## Searching over the pressure to reach a target minimum direct gap for SnSeS (P3m1)

We searched for the pressure at which SnSeS (P3m1) had a minimum direct gap of 1.457 eV, allowing a deviation of 0.004 eV. All runs used r2SCAN+rVV10 in VASP. We did not relax the structures in this step. They had already been relaxed with PBE+D3(BJ). We restricted ourselves to 0, 1, 2, 3 and 4 GPa, because no calculations could be carried out at any other setting.

As a starting point we chose 0 GPa. The result was 1.614 eV. We had started at one end of the range, and the result there was already too high. Because no setting lay further out on that side, the search could only continue in the other direction. The next run used 2 GPa and returned 1.484 eV.

The value moved toward the target but did not reach it. We went further to 3 GPa, which gave 1.459 eV. Since this was close enough to the target of 1.457 eV, no further runs were needed.